At what biaxial strain in the (100) plane does MgTiGeO5 (Amm2) have a mean nearest-neighbour distance of 1.920 Å, within 0.003 Å? Calculations with PBEsol in the unnamed code answer this. The data cover the settings 0, +1.5, +3 and +4.5 % and no others.

The first run, at 0 %, gives 1.882 Å. So far the result is too low, and stretching a crystal usually moves its atoms apart. The search therefore moves to +3 %, which gives 1.921 Å. Here the result is close enough to 1.920 Å to fall within the tolerance, which ends the search.